Below, the pressure is varied for Y2HfGeO7 (Cm) until its minimum direct gap lies within 0.020 eV of 3.102 eV. The calculations were done in the unnamed code with r2SCAN+rVV10. Calculations are available only at the following settings: 0, 2.5, 5, 7.5 and 10 GPa.

At 2.5 GPa, the first run gives 3.012 eV. That is too low, and one run alone does not show which way to go, so a second run is made at 0 GPa. It gives 2.942 eV.

The last two runs, joined by a straight line, point to about 5.7 GPa. The nearest available setting is 5 GPa. It gives 3.088 eV. Since this is within the tolerance, the search is complete.